# Search over biaxial strain in the (001) plane for a wanted mean nearest-neighbour distance of Cu2SnS3 (Cc)

The biaxial strain in the (001) plane at which the mean nearest-neighbour distance of Cu2SnS3 (Cc) reaches 2.2867 Å, within 0.0010 Å, was determined by calculations with PET-MAD-S 1.6 in UPET. Only -3, -2, -1 and 0 % are available as settings for these runs.

At -1 %, the first run gave 2.3051 Å. Because the result so far was too high and stretching a crystal usually moves its atoms apart, -2 % was chosen next. It gave 2.2966 Å. From a straight line through the last two runs, the target is expected at about -3.2 %. The closest available setting is -3 %, and it gave 2.2864 Å. This lies within the tolerance, and the search was stopped after three runs.